This entry searches 11 crystals that contain nickel for a density of states near the Fermi level of 1.40 states/eV per atom, within 0.04 states/eV per atom. Each candidate is calculated in turn with PW91 in VASP. The crystal structures had been relaxed with PBE before these calculations. Known values of mean atomic mass for the candidates:

| candidate | mean atomic mass (u) |
|---|---|
| NbNiWMo (F-43m) | 107.8 |
| ZnCdFeNi (Pmm2) | 73.1 |
| NiCu3 (R-3m) | 62.3 |
| Ni3Sn4 (C2/m) | 93.0 |
| NiPdGe2 (P2_1/m) | 77.6 |
| Ti2NiPtSi4 (Pm) | 57.7 |
| Y2NiSnS6 (P-6m2) | 54.8 |
| TiNiWMo (F-43m) | 96.6 |
| NiCu7 (Im-3m) | 62.9 |
| MnNi3Pt3Ru (P4mm) | 114.7 |
| MnFeNi6 (P4/mmm) | 57.9 |

Earlier data on crystals that contain nickel link the mean atomic mass to the density of states near the Fermi level. A higher mean atomic mass there mostly means a higher density of states near the Fermi level. This directs the search.

1. NiCu3 is calculated first. It gives 0.53 states/eV per atom.
2. Below the target. The search turns to NbNiWMo, whose mean atomic mass is 107.8 u, a higher value. Its result is 1.24 states/eV per atom.
3. Too low. MnNi3Pt3Ru is chosen next for its higher mean atomic mass of 114.7 u. The result is 1.41 states/eV per atom.

The search ends with this crystal, after three runs. Its result is within the tolerance.